This section asks one question. What share of Al replaced by Co gives Al (fcc) a density of 7.1 g/cm³, within 0.3 g/cm³? Runs with LDA in VASP settle it. We can compute results at 0, 25, 50, 75 and 100 %, and at no other setting.

The first run, at 25 %, gives 4.5 g/cm³. This is too low. One run does not show which way to go. So a second run is made at 50 %. It gives 6.5 g/cm³. The value moved the right way but has not reached the target. We continue to 75 %. It yields 8.1 g/cm³. Two neighbouring settings, 50 % and 75 %, bracket the target of 7.1 g/cm³. Their results both fall outside the tolerance. No other settings lie between them. The best is 50 %, with 6.5 g/cm³. Interpolating in a straight line gives about 59 %.